Finding the biaxial strain in the (0001) plane that gives WMoTeS3 (P3m1) the wanted volume per atom

At which biaxial strain in the (0001) plane does the volume per atom of WMoTeS3 (P3m1) reach 18.804 Å³, within 0.040 Å³? To answer this I ran calculations with LDA in GPAW. The calculations can only be carried out at 0, +1, +2 and +3 %, so the answer is limited to these settings.

I began at 0 %, which gave 18.498 Å³. It is known that stretching a crystal usually gives it more volume. As the value was too low, the next run used +2 %, and the result was 19.082 Å³. On a straight line through the two latest runs, the target falls at about +1.0 %. The run at +1 %, the closest available, gave 18.788 Å³. As this is within the tolerance, no further runs were needed. The search took three runs in total.